### Finding the thickness of a film with (11-20) faces that gives ZnCdO2 (R3m) a target mean nearest-neighbour distance

Goal: a mean nearest-neighbour distance of 1.974 Å for ZnCdO2 (R3m), within 0.002 Å, by varying the thickness of a film with (11-20) faces. All runs use PBEsol in VASP 6.6.1. Calculations can be run at 5, 6.7, 8.4 and 10.1 Å and at no other settings.

The search starts at 6.7 Å with a result of 1.960 Å.
To find the direction from a result that is too low, a second run is made at 10.1 Å, giving 1.980 Å.
Next run at 8.4 Å, between 6.7 Å and 10.1 Å, which bracket the target. It gives 1.975 Å.
That is close enough to 1.974 Å, and no further runs are made.